**Which of the crystals of space group Cmmm that contain germanium reaches the wanted density?**

This page follows a search among 14 crystals of space group Cmmm that contain germanium for a density of 5.08 g/cm³, within 0.20 g/cm³. Each candidate gets its own PET-OMAD-S calculation in UPET 0.3.1. Below, each candidate comes with its known mean atomic mass.

```json
[
  {"candidate": "BaHfInGe2", "mean atomic mass (u)": 115.18},
  {"candidate": "GeSnO4", "mean atomic mass (u)": 42.56},
  {"candidate": "HfTiGe2", "mean atomic mass (u)": 92.90},
  {"candidate": "Pt4SiGe", "mean atomic mass (u)": 146.84},
  {"candidate": "Cs2Ge2BrCl5", "mean atomic mass (u)": 66.82},
  {"candidate": "RuGeSe4", "mean atomic mass (u)": 81.60},
  {"candidate": "WSiGe", "mean atomic mass (u)": 94.85},
  {"candidate": "SiGe3O8", "mean atomic mass (u)": 31.16},
  {"candidate": "W2Si3Ge", "mean atomic mass (u)": 87.43},
  {"candidate": "Ti4Si3Ge", "mean atomic mass (u)": 43.54},
  {"candidate": "Ge3SnTe4", "mean atomic mass (u)": 105.88},
  {"candidate": "HfGeO4", "mean atomic mass (u)": 52.52},
  {"candidate": "SiGeO4", "mean atomic mass (u)": 27.45},
  {"candidate": "Si2GeSnO8", "mean atomic mass (u)": 31.29}
]
```

The choice of candidates follows earlier results for crystals of space group Cmmm that contain germanium, in which those with a higher mean atomic mass mostly show a higher density.

First comes HfTiGe2, with a result of 9.09 g/cm³. The result is too high. Next comes Ti4Si3Ge, whose mean atomic mass is lower at 43.54 u, and it yields 5.00 g/cm³. This is the crystal we look for, and no further candidates are needed.